This search looks for the biaxial strain in the (001) plane giving GeSnO4 (Cmmm) a density of 6.176 g/cm³, with a tolerance of 0.010 g/cm³. Each run is a SevenNet-l3i5 calculation in SevenNet 0.13.0. Only 0, +1, +2 and +3 % are on offer as run settings.

Starting at 0 %, the result is 6.335 g/cm³.

+2 % was chosen next because stretching a crystal usually lowers its density and the last value was too high. It comes out at 6.169 g/cm³.

That is near enough to 6.176 g/cm³. Search finished after two runs.